Screening crystals of space group Pm-3m for bulk modulus

Calculations with PBEsol in VASP 6.6.1, carried out for one candidate at a time, are used to find which of 14 crystals of space group Pm-3m has a bulk modulus of 68 GPa within 10 GPa.

The table below lists the mean nearest-neighbour distance of each candidate, taken from earlier calculations.

```
candidate  mean nearest-neighbour distance (Å)
Hf3TiN4                                 2.2177
HfRh3B                                  2.2064
Hf3SiN4                                 2.2383
Sr4Te3O                                 3.1956
Cs3KCl4                                 3.3935
Zr4CN3                                  2.2915
Nb3VC4                                  2.1923
Sn3PbTe4                                3.1617
Sc3BBi                                  2.5072
Ti3AlC                                  2.2421
BaSr3F8                                 2.5236
YPb3S4                                  2.9075
Sn4AsP3                                 2.7835
Sc3InC                                  2.4396
```

Among crystals of space group Pm-3m, a larger mean nearest-neighbour distance has in earlier results mostly gone together with a lower bulk modulus, and the selection follows this relation.

1. Calculated first, HfRh3B has a bulk modulus of 248 GPa.
2. This is too high, so a crystal with a larger mean nearest-neighbour distance is taken next: YPb3S4, whose mean nearest-neighbour distance is 2.9075 Å. It gives 65 GPa.

This crystal is therefore the one sought, and the search ends.